Locating a crystal with a given maximum atomic spin moment among crystals that contain tellurium

The task is to find, among 9 crystals that contain tellurium, one with a maximum atomic spin moment of 1.1 μB within 0.1 μB. Candidates are calculated one after another using LDA in GPAW 26.7.0 with local orbitals. Each crystal structure was first relaxed with rev-vdW-DF2, and the calculations were then performed on the relaxed structures. Earlier calculations give the density of states near the Fermi level of each candidate, as listed in the table below.

<table>
<tr><th>candidate</th><th>DOS within 0.2 eV of the Fermi level (states/eV per atom)</th></tr>
<tr><td>NbReTe4 (P3m1)</td><td>0.79</td></tr>
<tr><td>TaFeTe4 (P-6m2)</td><td>0.82</td></tr>
<tr><td>HfReTe4 (P3m1)</td><td>0.67</td></tr>
<tr><td>V2Ge2Te5 (P-3m1)</td><td>0.88</td></tr>
<tr><td>ReTe2 (CdI2 type)</td><td>0.88</td></tr>
<tr><td>Mo2GePbTe6 (R3)</td><td>0.55</td></tr>
<tr><td>Mn2Ge2TeSe3 (Pm)</td><td>0.23</td></tr>
<tr><td>VGe2SbTe5 (P3m1)</td><td>0.45</td></tr>
<tr><td>HfVTe2S2 (P2/m)</td><td>0.66</td></tr>
</table>

Previous work on crystals that contain tellurium shows that a higher density of states near the Fermi level mostly comes with a smaller maximum atomic spin moment, which gives us a sensible order in which to try the candidates.

We start with NbReTe4. Its maximum atomic spin moment is calculated to be 0.7 μB.

Since the value is too low, we try HfReTe4, whose density of states near the Fermi level is lower at 0.67 states/eV per atom. The result is 0.8 μB.

The result is below the target, so we move to a crystal with a lower density of states near the Fermi level. We choose HfVTe2S2 (0.66 states/eV per atom), which gives 1.1 μB.

That is within the tolerance, so the search ends here after three runs.